The question is at which share of Ni replaced by Pd the maximum atomic spin moment of FeNiPt (Cm) reaches 3.052 μB, within 0.010 μB. Calculations with PBE in the unnamed plane-wave code answer it. Runs are possible only at the following settings: 0, 25, 50, 75 and 100 %.

A first run at 75 % gives 3.096 μB.
This is above the target. A second point is needed to see the trend. It is taken at 50 % and gives 3.049 μB.
The tolerance is met. The search concludes with two runs in total.